Which of these 13 crystals that contain titanium reaches a density of states near the Fermi level of 0.49 states/eV per atom? A miss of up to 0.03 states/eV per atom is allowed. We compute the density of states near the Fermi level of one candidate after another, using PBE in SIESTA.

The table shows the volume per atom for every candidate, taken from earlier calculations.

\begin{tabular}{lr}
\hline
candidate & volume per atom (Å³) \\
\hline
TiWO4 (Cmmm) & 11.067 \\
TiNbCu2 (P-6m2) & 14.992 \\
Ti2NiPtSi4 (Pm) & 14.994 \\
TiTaSiC (R3m) & 13.707 \\
TiMoN (Cmmm) & 12.411 \\
Hf2TiC2N (P3m1) & 11.633 \\
Ca2TiReO6 (Fm-3m) & 12.007 \\
TiMo3 (R-3m) & 15.860 \\
TiMoSi2 (P-6m2) & 15.054 \\
TiIn (R-3m) & 20.204 \\
Hf2TiTaN4 (P2/m) & 11.051 \\
TiNi2PdGe4 (Pm) & 15.649 \\
Ti2N (rutile) & 12.490 \\
\hline
\end{tabular}

For crystals that contain titanium, earlier results link volume per atom and density of states near the Fermi level. Where the volume per atom is larger, the density of states near the Fermi level is mostly higher too. That steers the search.

Start with Hf2TiC2N. The calculated density of states near the Fermi level is 0.21 states/eV per atom. This is below the target. Next comes TiTaSiC, whose volume per atom is larger: 13.707 Å³. It gives 0.59 states/eV per atom. A straight line through the last two results puts the target at a volume per atom of about 13.161 Å³. Of the candidates left, Ti2N comes nearest, at 12.490 Å³, and it gave 0.49 states/eV per atom. That is the crystal we wanted. It took three runs.